## Finding the biaxial strain in the (001) plane that gives CsK3Cl4 (Pm-3m) a target band gap

We determine the biaxial strain in the (001) plane at which CsK3Cl4 (Pm-3m) has a band gap of 4.611 eV. The tolerance is 0.002 eV. Calculations use PBE as implemented in Quantum ESPRESSO 7.5. Calculations are available only at -1.6, -0.8, 0, +0.8 and +1.6 %.

The first run, at 0 %, gives 4.605 eV. This value is too low. One run does not show the direction, so we try +0.8 %. It gives 4.550 eV.

The last step went the wrong way. We move to the other side, to -0.8 %. It gives 4.611 eV. This is within the tolerance, so no further run is needed.

The table below gives every run in chronological order.

```
strain (%),band gap (eV)
0,4.605
0.8,4.550
-0.8,4.611
```